Strain along [11-20] under uniaxial stress required for a given band gap in AlGa3O6 (R3)

For AlGa3O6 (R3), the strain along [11-20] under uniaxial stress is varied until the band gap comes to 2.934 eV within 0.010 eV. Method: LDA, program: CP2K. The crystal structures had been relaxed beforehand with PBEsol. The available settings are limited to 0, +1.2, +2.4 and +3.6 %.

The first run is made at +1.2 %. Result: 3.118 eV.

This is too high. The direction is not known from one run, so a second run is made at +3.6 %. It gives 2.934 eV.

This is within the tolerance, and the search ends.